### Searching among crystals of space group P-3m1 for a wanted Fermi velocity

Among 8 crystals of space group P-3m1, I searched for the one whose Fermi velocity is 7.614 ×10⁵ m/s, with a tolerance of 0.300 ×10⁵ m/s. I calculated the Fermi velocity for each candidate in turn using PBEsol in the unnamed code. The table below lists the mean nearest-neighbour distance of each candidate, taken from earlier calculations.

```
candidate  mean nearest-neighbour distance (Å)
AgAuSn2                                   2.80
HfNbC2                                    2.29
ZrNbC2                                    2.30
Ag3Sn                                     2.86
KLaH2                                     2.62
NiAuSn2                                   2.62
TiNbC2                                    2.22
Hf2CO                                     2.26
```

Since earlier results for crystals of space group P-3m1 show that a larger mean nearest-neighbour distance mostly means a higher Fermi velocity, I used the mean nearest-neighbour distance to decide where to look next. I began the search with AgAuSn2 and obtained 10.492 ×10⁵ m/s. Since the result was above the target, I moved to a smaller mean nearest-neighbour distance and tried NiAuSn2 (2.62 Å), which gave 7.489 ×10⁵ m/s. That meets the target of 7.614 ×10⁵ m/s within the tolerance, so this is the crystal I wanted, found after two runs.